The aim is to find the pressure at which the volume per atom of NdIO (P4/nmm) equals 23.2 Å³ to within 0.2 Å³. Calculations were performed with MACE-MPA-0+D3(BJ) in MACE. Calculations are available only at 0, 2, 4 and 8 GPa.

The first run, at 0 GPa, gives 24.6 Å³. It is known that pressure lowers the volume per atom. As the value so far is too high, the next run used 4 GPa and yielded 21.7 Å³. Drawing a straight line through the last two points places the target at about 1.9 GPa. The run at 2 GPa, the nearest available setting, gives 23.1 Å³. The deviation from the target of 23.2 Å³ is within the tolerance, and the search ends after three runs.